Finding the biaxial strain in the (0001) plane that gives Li3N (P6/mmm) the wanted volume per atom

Here the target is a volume per atom of 11.56 Å³ for Li3N (P6/mmm), within 0.05 Å³, and the quantity we vary is the biaxial strain in the (0001) plane. Calculations are done with PET-OMat-S in UPET. Keep in mind that calculations are available only at -2.4, -1.2, 0, +1.2 and +2.4 %, so the answer has to be one of these settings.

Starting at 0 %, we find 11.06 Å³. So far the result is too low. Recall that stretching a crystal usually gives it more volume. Following that, we try +2.4 % next and obtain 11.59 Å³.

The target is met within the tolerance, and the search is complete. The exact target of 11.56 Å³ would lie at about +2.26 %, according to an interpolation between the runs.